For Sr2CaF6 (Immm), the question is which biaxial strain in the (001) plane brings the minimum direct gap to 10.235 eV, within 0.010 eV. This is answered by calculations with r2SCAN0 in VASP 6.6.1. The crystal structures had been relaxed with PBEsol before these calculations. Runs are limited to 0, +1.2, +2.4 and +3.6 %, and no intermediate settings are available.

The first run, at +1.2 %, gives 10.310 eV. This is too high, and a single run does not show which way to go, so a second run is made at +2.4 %. It gives 10.238 eV. This lies within the tolerance, and the search is complete after two runs in total.